There are 10 crystals of three elements to choose from. We want one with a formation energy of -0.21 eV/atom, give or take 0.05 eV/atom. Each candidate is calculated in turn with PBEsol in GPAW 26.7.0. The mean atomic mass of every candidate is already known. The table lists it.

| candidate | mean atomic mass (u) |
|---|---|
| Co2RhMo (P4/mmm) | 79.2 |
| GePb2C (R3m) | 124.8 |
| GaAg6Sb (Pmm2) | 104.8 |
| MnPtSb (I-4m2) | 123.9 |
| Na3Li3Sb2 (P-6m2) | 41.7 |
| BaSr3F8 (C2/m) | 46.0 |
| NiPtMo6 (P4/mmm) | 103.7 |
| Sn2CO6 (C2) | 38.4 |
| Co2NiMo3 (Cmmm) | 77.4 |
| Ca2AuBi (Heusler) | 121.5 |

The choice follows a trend seen in earlier results for crystals of three elements. In these crystals, the formation energy mostly rises with the mean atomic mass. A higher mean atomic mass usually means a higher formation energy.

For Ca2AuBi, the first candidate, the formation energy is -0.84 eV/atom. That falls short. Next is GePb2C, whose mean atomic mass is higher at 124.8 u. The calculation yields 1.01 eV/atom. Too high. MnPtSb has a lower mean atomic mass, namely 123.9 u, so it comes next. It gives -0.21 eV/atom. So the search has found its crystal. It took three runs.